The question addressed here is which strain along [001] under uniaxial stress brings the minimum optical phonon frequency of TaAl3 (I4/mmm) to 114.53 cm⁻¹, to within 0.70 cm⁻¹, and it is answered by a series of EAM calculations with LAMMPS. Runs are available at -2, -1, 0, +1 and +2 % and at no other setting.

The search opens with a run at 0 %, which gives 111.54 cm⁻¹. This value is too low, and since a single run does not show which way to go, a second run is made at -2 %. It gives 117.45 cm⁻¹.

A linear estimate based on the two latest runs puts the target near -1.0 %. Running at -1 %, the nearest available setting, we obtain 114.68 cm⁻¹. That is close enough to the target, so the search stops at this point, having taken three runs.